Out of 13 films that contain oxygen, which one comes to an ionisation energy of 5.23 eV, within 0.10 eV? We check the candidates one after another with PBEsol in GPAW 26.7.0 with local orbitals.

The band gap of every candidate is known from previous calculations. Here they are:

| candidate | crystal structure | film | band gap (eV) |
|---|---|---|---|
| NbNO(010) | P2_1/c | 10.0 Å | 0.914 |
| ScAlO3(11-20) | R3c | 7.6 Å | 3.653 |
| ScInO3(100) | C2/m | 17.2 Å | 2.017 |
| SiO2(001) | rutile | 8.0 Å | 2.347 |
| Zn2GeSn2O8(100) | C2/m | 5.2 Å | 2.204 |
| HfO2(100) | Pca2_1 | 10.4 Å | 3.923 |
| TiSiO4(100) | Cmmm | 6.2 Å | 3.082 |
| Nb2O5(010) | Pmmn | 19.3 Å | 0.887 |
| InCu3O2(0001) | R-3m | 6.5 Å | 1.025 |
| MgTa2O6(100) | P4_2/mnm | 7.1 Å | 3.042 |
| AlCuO2(11-20) | P6_3/mmc | 5.7 Å | 1.591 |
| ZrO2(001) | Pnma | 12.9 Å | 3.212 |
| ZrTiO4(100) | Pmn2_1 | 5.8 Å | 3.997 |

Past results for films that contain oxygen point the way, since a larger band gap in these crystals has mostly come with a higher ionisation energy.

First up is NbNO(010), and its ionisation energy is 3.26 eV. Since the value falls short, we look for a larger band gap and choose SiO2(001), with 2.347 eV. Its result is 6.64 eV. The linear estimate from the last two results is a band gap of about 1.749 eV. That makes AlCuO2(11-20), with 1.591 eV, the nearest remaining match, and it gives 4.77 eV. Drawing a straight line through the last two points suggests a band gap of roughly 1.777 eV. The nearest remaining candidate is ScInO3(100) (2.017 eV), which gives 6.24 eV. After four runs, the search comes up empty. Going by the results so far and the rule that guided the search, the crystal we want should have a band gap between 1.591 eV and 2.017 eV, yet none of the remaining candidates falls in that window. The closest result was that of AlCuO2(11-20), at 4.77 eV.